**Search over biaxial strain in the (11-20) plane for a target strain normal to the plane in Zn3BeS4 (P3m1)**

For Zn3BeS4 (P3m1), the goal is a strain normal to the plane of -1.52 % within 0.20 %, and the biaxial strain in the (11-20) plane that gives it is sought through PET-OMat-S calculations in UPET 0.3.1. Only the settings -2, -1, +1 and +2 % were available for the runs.

A first run is made at +1 % and gives -0.73 %. So far the result is too high, and because a crystal that is stretched in a plane usually gets thinner across it, the search moves to +2 %. There the calculation gives -1.39 %. That result lies close enough to -1.52 %, so no further run is needed.